Crystals that contain arsenic: a search by longitudinal speed of sound

We search 13 crystals that contain arsenic for one with a longitudinal speed of sound of 4.30 km/s, allowing 0.06 km/s either way. Each candidate is calculated on its own, with PBE+D3(BJ) in CP2K. Before we start, the table shows the known mean atomic mass of every candidate.

```
candidate	structure	mean atomic mass (u)
SnAs	rock salt	96.8
Sn4As3P	Pm-3m	91.3
AlAs	NiAs type	51.0
Al3SbAs2	I-4m2	58.8
Al4SbAs3	Pmm2	56.8
Al3Ga3Sb3As2P	P31m	69.7
AlBSbAs	R3m	58.6
Al5As3P2	R3m	42.2
Al4Sb3As	P-43m	68.5
Sn2AsP	P4/mmm	85.8
Ga4As3P	P-43m	66.8
SrAgAs	P6_3/mmc	90.1
AlInSbAs	P3m1	84.6
```

Here is a helpful pattern from earlier results: among crystals that contain arsenic, the longitudinal speed of sound mostly falls as the mean atomic mass rises. So we let the mean atomic mass guide our choice. The first candidate is AlAs, which gives 5.53 km/s. The value is above the target. We move to a higher mean atomic mass and pick AlInSbAs, with 84.6 u, which gives 4.28 km/s. This is the one we were after, with the target of 4.30 km/s met, and the search ends after two runs.